We have 14 films that contain tin and want one with a work function of 4.00 eV, give or take 0.02 eV. Each candidate gets its own PBE calculation in VASP. From earlier calculations, the mean nearest-neighbour distance of each candidate is known. The values are as follows.

| candidate | crystal structure | film | mean nearest-neighbour distance (Å) |
|---|---|---|---|
| PdSn(010) | Pnma | 4.0 Å | 2.718 |
| ZrHfNi2Sn2(11-20) | R3m | 8.7 Å | 2.561 |
| Au2Pd2Sn3Bi(10-10) | – | 15 Å, Bi at the surface | 2.761 |
| Cu2AuPdSn2(100) | I4mm | 6.0 Å | 2.668 |
| NiCuAgSn(110) | F-43m | 6.7 Å | 2.650 |
| SnPbTeS(100) | Pmmn | 6.5 Å | 2.871 |
| In3Sn2(110) | C2/m | 13.8 Å | 3.079 |
| In2Sn(001) | – | 14 Å, Sn at the surface | 3.334 |
| AgSnSe2(11-20) | R-3m | 6.1 Å | 2.700 |
| AgSnTeSe(11-20) | R3m | 6.3 Å | 2.757 |
| MnNi2Sn(110) | Heusler | 6.4 Å | 2.554 |
| Ti3AlGaSn(001) | – | 14 Å, Sn at the surface | 2.764 |
| InAu2SnSb2(11-20) | R3m | 9.7 Å | 2.814 |
| CuAuSn(001) | I4/mmm | 19.2 Å | 2.743 |

The search draws on a trend in earlier results for films that contain tin. Those with a larger mean nearest-neighbour distance mostly show a smaller work function. For In3Sn2(110), the first candidate, the calculation returns 3.94 eV. That is too low, so we pick a crystal with a smaller mean nearest-neighbour distance: SnPbTeS(100), with 2.871 Å. It gives 4.00 eV. The result meets the target of 4.00 eV, so this crystal is the answer.